The task was to identify, among 15 films with (0001) faces, a crystal with a work function of 3.866 eV ± 0.060 eV. I calculated candidates one by one using PBE in VASP 6.6.1.

I start from the mean nearest-neighbour distance of the candidates, which earlier calculations have already determined. The values are listed below.

```
candidate     crystal structure                     film  mean nearest-neighbour distance (Å)
Al3Cu2(0001)              P-3m1                   15.2 Å                               2.4993
Cu5Au2(0001)                  –  15 Å, Au at the surface                               2.5644
NbMo2(0001)           CdI2 type                   14.0 Å                               2.6718
Mg3Au(0001)            P6_3/mmc                    8.6 Å                               2.7825
WMo3(0001)                 R-3m                    5.5 Å                               2.5347
Al3Fe2(0001)                  –  12 Å, Fe at the surface                               2.6024
ZrTa(0001)                    –   8 Å, Ta at the surface                               2.8165
Zr3N2(0001)                R-3c                    7.9 Å                               2.1557
Li5Sn2(0001)               R-3m                   19.8 Å                               2.8276
TaCo3(0001)                R-3m                   10.4 Å                               2.4888
Co(0001)                      –  14 Å, Co at the surface                               2.4437
Ni(0001)                    hcp                   14.3 Å                               2.4748
Co2Rh(0001)                   –  12 Å, Rh at the surface                               2.4750
Co5Pd2(0001)                  –  14 Å, Pd at the surface                               2.4663
GaCu3(0001)            P6_3/mmc                    8.5 Å                               2.6095
```

To choose among the candidates, I rely on earlier results for films with (0001) faces, which show that those with a larger mean nearest-neighbour distance mostly have a smaller work function.

Starting candidate: Cu5Au2(0001), result 4.975 eV.

To bring the value down, I picked Li5Sn2(0001), with a larger mean nearest-neighbour distance (2.8276 Å), and got 3.538 eV.

A straight line through the last two results puts the target at a mean nearest-neighbour distance of about 2.7675 Å. Of the remaining candidates, Mg3Au(0001) comes nearest (2.7825 Å), and it gave 3.193 eV.

Against the rule of thumb, Mg3Au(0001) moved away from the target. Since the mean nearest-neighbour distance does not decide everything, I carried on. Since the value falls short of the target, I took Al3Fe2(0001), whose mean nearest-neighbour distance is smaller at 2.6024 Å. The result was 4.781 eV.

Linear estimate: mean nearest-neighbour distance of about 2.7062 Å. Nearest remaining candidate: NbMo2(0001), 2.6718 Å. Result: 3.871 eV.

This crystal is the one I was looking for.